## Finding the strain along [100] under uniaxial stress that gives MoSn2S6 (C2/m) the maximum atomic spin moment I want

The question is at which strain along [100] under uniaxial stress the maximum atomic spin moment of MoSn2S6 (C2/m) reaches 0.521 μB, within 0.005 μB, and optB88-vdW calculations in SIESTA 5.4.2 are used to find it. The crystal structures were relaxed beforehand with rev-vdW-DF2. The choice is restricted to -2, -1, 0, +1 and +2 %, since those are the only settings at which runs can be made.

Starting at 0 %, the calculation yields 0.500 μB. That is lower than wanted. To find out in which direction to move, a second run was done at −1 %, with the result 0.524 μB. That falls within the tolerance, so no further runs are needed.